We want to find the strain along [010] under uniaxial stress at which BaCaHf2O6 (Pm) has a minimum direct gap of 3.65 eV, within 0.01 eV. The runs are done with PBEsol in the unnamed code. Keep in mind that calculations are available only at 0, +0.75, +1.5 and +2.25 %, so the answer has to be one of these settings.

Starting at +2.25 %, we find 3.60 eV.

A value that is too low at an extreme setting leaves only one direction open. Accordingly, +0.75 % was examined next, and it gave 3.68 eV.

A straight line through the last two runs reaches the target at about +1.31 %. The nearest available setting is +1.5 %, which gives 3.64 eV.

The result lies within the tolerance, and we are done.